### Search over pressure for a set lattice parameter b of CoNiAsP (Pmm2)

Goal for CoNiAsP (Pmm2): find the pressure that gives a lattice parameter b of 4.91 Å, to within 0.01 Å. Runs are done in UPET at the PET-OMat-S level. Calculations are limited to 0, 4, 8 and 16 GPa.

The first setting tried is 0 GPa, which gives 4.98 Å.
So far the value is too high. Known from physics: pressure usually shortens the lattice parameters. Next run uses 8 GPa and gives 4.91 Å.
Close enough to 4.91 Å. Stopped after two runs.